Among 9 films with (10-10) faces, the search looks for one whose electron affinity comes to 3.92 eV, give or take 0.09 eV, calculating candidates one by one with LDA in SIESTA. The crystal structures used here had previously been brought to equilibrium with PBEsol. Each candidate's band gap has been calculated before, and those values are collected below.

| candidate | crystal structure | film | band gap (eV) |
|---|---|---|---|
| GaN(10-10) | wurtzite | 8.3 Å | 1.727 |
| Mg2Zn3CdO6(10-10) | P31m | 14.9 Å | 1.512 |
| HgS(10-10) | P6_3mc | 3.6 Å | 0.818 |
| Li2ZrF6(10-10) | P-31m | 12.9 Å | 6.654 |
| AlN(10-10) | wurtzite | 13.5 Å | 2.834 |
| ZnTe(10-10) | P6_3mc | 7.4 Å | 1.528 |
| MgSe(10-10) | wurtzite | 14.6 Å | 2.569 |
| GeC(10-10) | wurtzite | 8.4 Å, H-capped | 2.720 |
| CaLiP(10-10) | P-62m | 6.0 Å | 0.876 |

For films with (10-10) faces, previous calculations show that those with a larger band gap usually have a smaller electron affinity, and the search makes use of this trend.

The first candidate is GaN(10-10), and its electron affinity comes out at 4.20 eV. The value lies above the target. A larger band gap is needed, and MgSe(10-10), with 2.569 eV, gives 3.88 eV. The result sits close enough to the target to settle the matter, and the search ends with this crystal after two runs.